Among 13 crystals of three elements, one with a longitudinal speed of sound of 5.090 km/s ± 0.100 km/s is to be found. PBEsol calculations in the unnamed code are made for one candidate at a time. Values of mean nearest-neighbour distance, known for each candidate from previous calculations, are summarised in the following table.

```json
[
  {"candidate": "Ru4Si3C (R3)", "mean nearest-neighbour distance (Å)": 2.1914},
  {"candidate": "TiCuAg2 (P3m1)", "mean nearest-neighbour distance (Å)": 2.7060},
  {"candidate": "SrZrSi2 (Amm2)", "mean nearest-neighbour distance (Å)": 2.6636},
  {"candidate": "La3YO (Pm-3m)", "mean nearest-neighbour distance (Å)": 2.7578},
  {"candidate": "Mo2SiGe3 (Amm2)", "mean nearest-neighbour distance (Å)": 2.6371},
  {"candidate": "ThNi2Si2 (I4/mmm)", "mean nearest-neighbour distance (Å)": 2.4758},
  {"candidate": "KTiS2 (P-3m1)", "mean nearest-neighbour distance (Å)": 2.6225},
  {"candidate": "Ni3PtAs8 (R-3)", "mean nearest-neighbour distance (Å)": 2.3777},
  {"candidate": "SiC3O8 (C2)", "mean nearest-neighbour distance (Å)": 1.3897},
  {"candidate": "CsRbO2 (Imm2)", "mean nearest-neighbour distance (Å)": 2.1672},
  {"candidate": "HfNbN2 (P-6m2)", "mean nearest-neighbour distance (Å)": 2.2111},
  {"candidate": "AgIr2W (P4/mmm)", "mean nearest-neighbour distance (Å)": 2.7050},
  {"candidate": "Si2Sb2O7 (Fd-3m)", "mean nearest-neighbour distance (Å)": 1.9102}
]
```

For crystals of three elements, earlier results indicate that the longitudinal speed of sound is mostly lower when the mean nearest-neighbour distance is larger. This trend was applied when selecting candidates.

The search is started with ThNi2Si2. Its longitudinal speed of sound is found to be 5.589 km/s. Too high a value is found, so the search moves to a larger mean nearest-neighbour distance. For KTiS2, with 2.6225 Å, 5.971 km/s is obtained. For KTiS2, the value moved away from the target, contrary to the rule of thumb. The mean nearest-neighbour distance is therefore not the only factor, and the search goes on. With the result above the target, La3YO is calculated next, as its mean nearest-neighbour distance of 2.7578 Å is larger. This yields 3.939 km/s. Fitting a straight line to the last two results gives a mean nearest-neighbour distance of about 2.6812 Å. So SrZrSi2 is next, at 2.6636 Å. Its result is 5.146 km/s. This crystal matches the target of 5.090 km/s within the tolerance and is taken as the result of the search.